To find which of 14 crystals that contain tellurium reaches a mean nearest-neighbour distance of 3.09 Å within 0.04 Å, candidates are calculated in turn with PET-OMat-S in UPET. The table below gives the known mean atomic mass of every candidate.

| candidate | structure | mean atomic mass (u) |
|---|---|---|
| In2TeS | Ima2 | 97 |
| Li8Te3S | Pm-3m | 39 |
| SnTe | P6_3/mmc | 123 |
| Te2SeO9 | P-3m1 | 40 |
| Ba2CaTeO6 | Fm-3m | 54 |
| Zn2BeTeS2 | Imm2 | 55 |
| Al2GaTe2S2 | Pm | 63 |
| Mg3ZnTe4 | P-43m | 81 |
| Zn6Te3Se2S | Pm | 80 |
| Sn2PbTe2Se | P2_1/m | 130 |
| Ge4Te2SeS | C2/m | 82 |
| PtGeTeSe | P4/mmm | 119 |
| CsVAs2Te7 | C2 | 112 |
| Al2CuAgTe4 | I-4 | 92 |

Among crystals that contain tellurium, a higher mean atomic mass has mostly gone together with a larger mean nearest-neighbour distance in earlier results, and the search uses this as a guide.

For Ge4Te2SeS, the first candidate, the result is 2.83 Å. To raise the value toward the target, we move to a higher mean atomic mass with CsVAs2Te7, whose mean atomic mass is 112 u. Its result is 2.77 Å. The result for CsVAs2Te7 went in the opposite direction to what the rule of thumb suggests, so the mean atomic mass is not the whole story. We go on with the search. As the result falls short of the target, we turn to a crystal with a higher mean atomic mass, namely Sn2PbTe2Se (130 u), which yields 3.10 Å. That value is close enough to the target of 3.09 Å, so this crystal is the one sought.